The question was which of 11 crystals that contain nitrogen has a minimum direct gap of 4.109 eV, within 0.100 eV. The minimum direct gap had to be calculated with AM05 in Quantum ESPRESSO for one candidate at a time. The crystal structures had been relaxed beforehand with PBEsol. For all candidates the mean atomic mass was already available, as follows:

| candidate | mean atomic mass (u) |
|---|---|
| LiH2N (I-4) | 5.7 |
| Al6GaN7 (R3m) | 23.5 |
| Y2ScGaN4 (R3m) | 43.6 |
| Si3N4 (I-43d) | 20.0 |
| GaInB2N4 (P2/m) | 32.8 |
| Al2GaInN4 (P2/m) | 36.8 |
| YScGaN3 (Cm) | 40.9 |
| ScInN2 (Pm) | 46.9 |
| Sc2GaIn2N5 (R3m) | 45.9 |
| Sc2InN3 (I4/mmm) | 41.1 |
| ScAl2GaN4 (P-42m) | 28.1 |

Among crystals that contain nitrogen, a higher mean atomic mass has mostly gone together with a smaller minimum direct gap in earlier results, and this guided the search.

I began with GaInB2N4, whose minimum direct gap came out as 2.275 eV. To bring the value up, the next crystal needed a lower mean atomic mass. I took Si3N4, with 20.0 u, and the result was 4.162 eV. This crystal is therefore the one sought, found after two runs.